At which biaxial strain in the (0001) plane does the density of ZnSiO3 (R32) reach 5.370 g/cm³, within 0.006 g/cm³? We answer this with PBEsol calculations in GPAW 26.7.0. Runs are only possible at the settings -1.5, -1, -0.5 and 0 %.

The search begins at 0 %, with a result of 5.256 g/cm³. The value so far is too low. Since stretching a crystal usually lowers its density, the next setting is -1 %, which gives 5.333 g/cm³. A linear estimate from the last two points puts the target near -1.48 %. We run at -1.5 %, the closest setting, and get 5.371 g/cm³. This matches the target of 5.370 g/cm³ within tolerance. The search stops after three runs.